We determine the strain along [0001] under uniaxial stress at which Zn3AlGaO6 (R3m) has a minimum direct gap of 1.669 eV. The tolerance is 0.020 eV. Calculations use PBE as implemented in SIESTA. Before computing these properties, we relaxed each structure with PBEsol. Calculations are available only at -3, -1.5, 0, +1.5 and +3 %.

The initial setting is 0 %. It yields 1.514 eV. The result lies below the target. A second run at +3 % is needed to find the direction. It yields 1.325 eV.

A straight line through the last two runs reaches the target near −2.5 %. The nearest available setting is −3 %. It gives 1.663 eV. This agrees with the target within the tolerance, and the search ends.